The task is to pick out, from 12 crystals that contain sodium, one with a band gap of 3.1 eV within 0.2 eV. The candidates are calculated singly with HSE06@PBE in GPAW. All geometries come from an earlier relaxation with r2SCAN. Each candidate's mean atomic mass is known in advance, and the list is below.

```
candidate          mean atomic mass (u)
Na2CO3 (C2/m)                        18
NaSnN (P6_3mc)                       52
Na3LiI4 (Pm-3m)                      73
Na5H7Se4O18 (P-1)                    21
Na4Mg2SeS3 (P1)                      32
Cs3NaH4 (Pmmm)                       53
Na2MoO4 (spinel)                     29
NaN3 (R-3m)                          16
NaAuBr2 (R-3m)                       95
Na2SrSiS4 (P-42c)                    36
NaLi3I4 (Pm-3m)                      69
NaAgBr2 (P3m1)                       73
```

Among crystals that contain sodium, a higher mean atomic mass has mostly gone with a smaller band gap in earlier results, so that is our guide here. Our first calculation, for NaN3, gives 5.3 eV. That is too high, so we moved to a crystal with a higher mean atomic mass: NaSnN, at 52 u. It gives 1.7 eV. Going by a linear estimate from the last two results, the target lies at a mean atomic mass of about 38 u. The best match left is Na2SrSiS4 at 36 u, giving 3.2 eV. That matches the target of 3.1 eV, so this crystal is our answer and the search is done.